This section finds, by PBEsol calculations in VASP, the strain along [1-100] under uniaxial stress at which the mean nearest-neighbour distance of TiCoSi (P-62m) comes within 0.0005 Å of 2.3920 Å. Calculations are available only at -2, -1, 0, +1 and +2 %.

An initial calculation at 0 % gives 2.3897 Å.

It is known that stretching a crystal usually moves its atoms apart. As the value so far is too low, the search continued with +2 %. The result was 2.3921 Å. The deviation from the target 2.3920 Å is within the tolerance, so the search stops here.